On the pressure required for a given lattice parameter c of Sn3PbS4 (R-3m)

The question considered here is which pressure gives Sn3PbS4 (R-3m) a lattice parameter c of 39.644 Å, to within 0.060 Å. It is answered with PBE calculations carried out in CP2K. The set of settings at which calculations were possible is limited to 0, 1.5, 3, 4.5 and 6 GPa.

A first run is made at 0 GPa, giving 40.914 Å. The value obtained so far is too high. Since pressure usually shortens the lattice parameters, the next run uses 3 GPa, which gives 40.235 Å. A linear estimate from the last two runs places the target near 5.6 GPa. The closest setting that can be used is 6 GPa, and there the value is 39.675 Å. The result is therefore within the tolerance, and the search concludes.

For reference, the table below lists every run discussed so far, arranged in the order of execution.

| pressure (GPa) | c (Å) |
|---|---|
| 0 | 40.914 |
| 3 | 40.235 |
| 6 | 39.675 |